This example shows how to search 9 crystals that contain gallium for an elastic constant C33 of 125 GPa, to within 5 GPa, by calculating the elastic constant C33 of one candidate at a time with PBE in VASP. Before we begin, it helps to look at the volume per atom of each candidate, known from earlier calculations.

```json
[
  {"candidate": "YGaO3 (P6_3/mmc)", "volume per atom (Å³)": 12.7},
  {"candidate": "Ga2InAs2P (P3m1)", "volume per atom (Å³)": 24.7},
  {"candidate": "Al3GaSb3As (R3m)", "volume per atom (Å³)": 28.5},
  {"candidate": "Al4GaP5 (I-4)", "volume per atom (Å³)": 20.9},
  {"candidate": "MgGa2P2 (P6_3/mmc)", "volume per atom (Å³)": 19.7},
  {"candidate": "LaYAlGaO6 (R3)", "volume per atom (Å³)": 11.4},
  {"candidate": "GaAs (P4/mmm)", "volume per atom (Å³)": 20.3},
  {"candidate": "AlGaIn2O6 (R3)", "volume per atom (Å³)": 11.0},
  {"candidate": "TiGaCu6 (P4/mmm)", "volume per atom (Å³)": 13.0}
]
```

We can use earlier results for crystals that contain gallium here: those with a larger volume per atom mostly have a lower elastic constant C33, so this guides the choice. The first candidate is LaYAlGaO6. Its elastic constant C33 comes out as 251 GPa. Too high. Following the rule of thumb, we move to a larger volume per atom and try Ga2InAs2P (24.7 Å³), which gives 125 GPa. The result is near enough to 125 GPa, and this crystal is the one we wanted.